## Finding a crystal among crystals that contain arsenic that has the wanted minimum direct gap

We looked for a crystal with a minimum direct gap of 1.224 eV, give or take 0.040 eV, among 13 crystals that contain arsenic. Candidates were calculated one by one with G0W0@PBE in VASP. All geometries were relaxed with PBE first, and the values here were calculated on those.

The candidates and their known values of mean atomic mass are listed below.

```
candidate   structure  mean atomic mass (u)
Al4As3P         I-42m                    45
Al2AsP          P-4m2                    40
AlGa3As2P2       Pmm2                    56
Al4SbAs2P        Pmm2                    51
Al3SbAsP         Imm2                    51
Ga4As3P          Pmm2                    67
AlAuAsCl          R3m                    84
Ga4As3P           R3m                    67
Ga5InAs3P3       P3m1                    65
VBi2AsO8          I-4                    56
Al4AsP3          Amm2                    34
Tl3AsSe3          R3m                   132
AlGa3As3P        Amm2                    61
```

The choice is guided by earlier results for crystals that contain arsenic, where the minimum direct gap is mostly smaller when the mean atomic mass is higher.

Starting with Al4AsP3, we get 2.167 eV. That is too high, so next comes a crystal with a higher mean atomic mass: Ga4As3P (Pmm2), at 67 u. It gives 1.216 eV. So this is the crystal we were looking for.